Among 15 crystals that contain sulfur, we seek one whose maximum zone-centre phonon frequency without LO shift is 319 cm⁻¹, within 10 cm⁻¹. Calculations with PET-MAD-S 1.6 in UPET 0.3.1 check the candidates one at a time.

For each candidate, the table shows its known mean atomic mass.

```json
[
  {"candidate": "Ga4Tl4TeSe6S", "structure": "Amm2", "mean atomic mass (u)": 108},
  {"candidate": "ZnSnSeS", "structure": "P4/mmm", "mean atomic mass (u)": 74},
  {"candidate": "W2SO9", "structure": "P4/mmm", "mean atomic mass (u)": 45},
  {"candidate": "Ag2SnSeS2", "structure": "Cmc2_1", "mean atomic mass (u)": 80},
  {"candidate": "Ge3SnS4", "structure": "C2/m", "mean atomic mass (u)": 58},
  {"candidate": "ZnAlInTe2S2", "structure": "C2", "mean atomic mass (u)": 75},
  {"candidate": "Mg6TeSe3S2", "structure": "P3m1", "mean atomic mass (u)": 48},
  {"candidate": "BeAg2GeS4", "structure": "I-42m", "mean atomic mass (u)": 53},
  {"candidate": "LaCuSO", "structure": "P4/nmm", "mean atomic mass (u)": 63},
  {"candidate": "ZrHfTa2S8", "structure": "P422", "mean atomic mass (u)": 74},
  {"candidate": "CaZr2PbS6", "structure": "Pmm2", "mean atomic mass (u)": 62},
  {"candidate": "ZrHfGe2S8", "structure": "P422", "mean atomic mass (u)": 56},
  {"candidate": "Rb4Cd2CS2", "structure": "P4/mmm", "mean atomic mass (u)": 71},
  {"candidate": "Pb5Te2Se2S", "structure": "R3m", "mean atomic mass (u)": 148},
  {"candidate": "Hg6Te5S", "structure": "P-4m2", "mean atomic mass (u)": 156}
]
```

Among crystals that contain sulfur, a higher mean atomic mass mostly goes with a lower maximum zone-centre phonon frequency without LO shift, according to earlier results. The search uses this to pick the next candidate.

1. BeAg2GeS4 comes first. It gives 562 cm⁻¹.
2. The result is above the target. We turn to a crystal with a higher mean atomic mass: Ga4Tl4TeSe6S, at 108 u. Its result is 324 cm⁻¹.

That matches the target of 319 cm⁻¹. The search ends here, after two runs.